**The formation energy of crystals of three elements and the choice of a candidate**

Among 9 crystals of three elements, one with a formation energy of -0.571 eV/atom to within 0.080 eV/atom is sought. Each candidate in turn is calculated with BEEF-vdW in VASP 6.6.1. The mean atomic mass of each candidate is already known and is listed below.

```
candidate         mean atomic mass (u)
Ga4NiIr3 (Im-3m)                114.28
GaAuS2 (I-42d)                   82.70
TiNiSi2 (Pmn2_1)                 40.68
CdPbP2 (I-42d)                   95.39
VMoSi4 (Cmme)                    43.21
TlCuS2 (P-4m2)                   83.01
Zr3HfO8 (P1)                     48.35
ScAuO2 (R-3m)                    68.48
CoPtSi2 (Pmc2_1)                 77.55
```

Previous results for crystals of three elements show mean atomic mass and formation energy rising mostly together, those with a higher mean atomic mass having a higher formation energy. This guides the selection.

For VMoSi4, the first candidate, the calculated formation energy is -0.435 eV/atom. The value exceeds the target, so the search moves to a lower mean atomic mass, taking TiNiSi2 (40.68 u). Its result is -0.523 eV/atom. With this result the search is complete after two runs, and this crystal is the one sought.